The transverse strain of Ni3Ag2Sn2 (C2/m) should come to -0.274 %, within 0.050 %. I searched for the strain along [010] under uniaxial stress that does this, using PBE in CP2K. Keep in mind that the settings are limited to -1.5, -0.75, +0.75 and +1.5 %.

I began with a run at -1.5 %. It came out at 0.556 %. We are too high at this point. It is known that a crystal that is stretched in one direction usually shrinks across it. That points to +0.75 %, which gives -0.264 %. This lies within the tolerance of the target. The search took two runs.